## Setting pressure so that Cr2HF (P-4m2) has the wanted maximum atomic spin moment

Question: at which pressure does the maximum atomic spin moment of Cr2HF (P-4m2) reach 2.710 μB, within 0.010 μB? Answered with r2SCAN calculations in VASP. Geometry relaxation was done separately, with PBE. Runs are limited to 0, 1.5, 3 and 6 GPa.

At 0 GPa the calculation gives 3.031 μB. With the first run at one end of the range and its value too high, there is only one direction left to search. 1.5 GPa comes next and yields 2.967 μB. A straight line through the last two runs reaches the target at about 7.5 GPa. Nearest available setting: 6 GPa, giving 2.683 μB. The target sits between 1.5 GPa and 6 GPa, so 3 GPa is next. Result: 2.751 μB. The target of 2.710 μB falls between the results of two adjacent settings, 3 GPa and 6 GPa. Both miss the tolerance, so the search stops without a match. The best available is 6 GPa at 2.683 μB. A linear estimate places the target at about 4.8 GPa.